Aim: find the pressure at which SrWO4 (I4_1/a) has a change in volume per atom of -8.90 %, within 0.30 %. The runs use PBEsol in VASP 6.6.1. We can run at 2, 4, 6 and 8 GPa and at no other settings.

At 2 GPa the calculation returns -2.61 %. As the opening run used the end-most setting and the result was too high, the search can only go one way from here. 6 GPa gave -6.92 %. The last two runs, joined by a straight line, point to roughly 7.8 GPa. Running at 8 GPa, the nearest available, gives -8.75 %. Inside the tolerance, so no further runs are needed. Three runs in all.